For NiO (R-3m), we search for the strain along [11-20] under uniaxial stress that brings the volume per atom to 9.12 Å³ within 0.01 Å³. Each run is a rigid-ion Morse calculation in LAMMPS. For this question the available settings are -2.25, -1.5, -0.75 and 0 %. Intermediate values cannot be run.

We start at 0 % and obtain 9.19 Å³. The result so far is too high, and stretching a crystal usually gives it more volume. On that basis the search continues with −0.75 %, which returns 9.16 Å³. From the last two runs, a linear estimate gives about −1.75 %. At −1.5 %, the nearest available setting, the result is 9.12 Å³. Since this is within the tolerance, we stop here.